This search looks for the share of Pt replaced by Pd that gives PtS (P4_2/mmc) a lattice parameter c of 6.1629 Å, allowing 0.0030 Å. All runs are done in VASP with r2SCAN. For this search, runs are limited to 0, 25, 50, 75 and 100 %.

A first calculation at 25 % gives 6.1285 Å. Since the value is too low and its dependence on the setting is not yet known, a second run is made at 50 %. It gives 6.1438 Å.

A straight line through the two latest results gives about 81 %. The nearest setting that can be used is 75 %. It gives 6.1539 Å. The last two runs define a straight line that meets the target at about 97 %. At 100 %, the nearest setting available, the result is 6.1628 Å. This meets the target of 6.1629 Å within the tolerance, and the search is complete after four runs.